Which of 11 crystals that contain copper has a maximum zone-centre phonon frequency without LO shift of 391.2 cm⁻¹, within 10.0 cm⁻¹? The maximum zone-centre phonon frequency without LO shift is calculated with SevenNet-l3i5 in SevenNet, one candidate at a time. For every candidate, the mean atomic mass is already known:

| candidate | structure | mean atomic mass (u) |
|---|---|---|
| Al3Cu3Ru2 | P-6m2 | 59 |
| CoCu | P-3m1 | 61 |
| Zn2CuO3 | I4/mmm | 40 |
| Cu2SiO4 | I4_1/amd | 31 |
| Co2Cu | I4/mmm | 60 |
| Cu8Sb3As | P4mm | 79 |
| CoCuAu2Sn4 | P2/m | 124 |
| AlInCu2S4 | P-3m1 | 50 |
| CoCu | Cmmm | 61 |
| CuAuSnBi | P3m1 | 147 |
| NbVCo3Cu3 | P-4m2 | 64 |

Among crystals that contain copper, a higher mean atomic mass usually goes with a lower maximum zone-centre phonon frequency without LO shift. The search uses this as a guide. The first candidate is CoCuAu2Sn4. Its maximum zone-centre phonon frequency without LO shift comes out at 181.4 cm⁻¹. This is below the target. A candidate with a lower mean atomic mass should help, and Cu8Sb3As has one, at 79 u. Its result is 194.3 cm⁻¹. That is too low, so the next candidate should have a lower mean atomic mass. The choice is Zn2CuO3, whose mean atomic mass is 40 u. It gives 396.3 cm⁻¹. This crystal matches 391.2 cm⁻¹ closely enough. The search is over.